The task was to find the pressure that brought the lattice parameter c of TaRuN2 (P-6) to 5.758 Å, within 0.002 Å. Calculations were done with PBE in Quantum ESPRESSO. The available runs covered 0, 1.5, 3 and 6 GPa and no other settings.

The search began at 6 GPa, with a result of 5.734 Å. The value was too low. Since pressure usually shortens the lattice parameters, the next run used 3 GPa, which gave 5.750 Å.

Following a straight line through the previous two runs to about 1.5 GPa, we ran at the nearest setting, 1.5 GPa, and obtained 5.758 Å. This was within the tolerance, and the search ended after three runs.